Which of 9 crystals that contain oxygen has an elastic constant C44 of 26 GPa, within 4 GPa, was determined by calculating the elastic constant C44 of the candidates one by one with MACE-MPA-0 in MACE. Earlier calculations provide the formation energy for every candidate. These values are given below.

```
candidate           formation energy (eV/atom)
LaYGa2O6 (Fm-3m)                        -2.684
SrCaSn2O6 (P4/mmm)                      -2.285
HfNb3O8 (R-3m)                          -2.736
Na6SbAsO8 (P23)                         -1.737
LiPO2 (R-3m)                            -1.131
ZrAl2PbO6 (P4/mmm)                      -2.613
BaNb2PbO6 (Fm-3m)                       -2.484
MgHgO2 (P3m1)                           -1.493
YAgO2 (P-6m2)                           -2.083
```

Candidates were selected with the help of earlier results for crystals that contain oxygen, which show that a higher formation energy mostly coincides with a lower elastic constant C44.

1. The search was started with HfNb3O8, giving 122 GPa.
2. A crystal with a higher formation energy was required, since the result was too high. For MgHgO2, with -1.493 eV/atom, the calculation yielded 10 GPa.
3. Fitting a straight line to the last two results pointed to a formation energy of about -1.671 eV/atom. Next was Na6SbAsO8, with -1.737 eV/atom, the nearest available. Result: 7 GPa.
4. With Na6SbAsO8, the result departed from the target despite the rule of thumb, so the formation energy is evidently not decisive on its own. The search was then continued. A crystal with a lower formation energy was required, since the result was too low. For YAgO2, with -2.083 eV/atom, the calculation yielded 28 GPa.

With this value, the crystal sought was found, and no further candidates were examined.